## Searching crystals that contain fluorine for a wanted minimum direct gap

The goal is to find, among 11 crystals that contain fluorine, one with a minimum direct gap of 5.48 eV to within 0.20 eV. We compute the minimum direct gap candidate by candidate, using HSEsol in VASP. For the structures, we used ones already relaxed with PBE, a separate method from the one used here.

Already known for each candidate is its mean atomic mass, shown below.

```
candidate           mean atomic mass (u)
Cu2IF (Pmc2_1)                        68
BaSnF6 (R-3)                          46
K2NiF6 (Fm-3m)                        28
Cs4TaBiF12 (P-3m1)                    64
LaOF (P4/nmm)                         58
CaPtF6 (R-3)                          44
CaF2 (fluorite)                       26
Cs2TiF6 (P-3m1)                       48
TiTl2F6 (P-3m1)                       63
HfNF (Pmn2_1)                         70
AlF3 (ReO3 type)                      21
```

Because earlier results for crystals that contain fluorine show a higher mean atomic mass mostly paired with a smaller minimum direct gap, the mean atomic mass guides which candidate to try. The first candidate is HfNF, and it gives 3.80 eV. This undershoots. The search turns to TiTl2F6, whose mean atomic mass is lower at 63 u. The result is 5.40 eV. So this is the crystal we were looking for.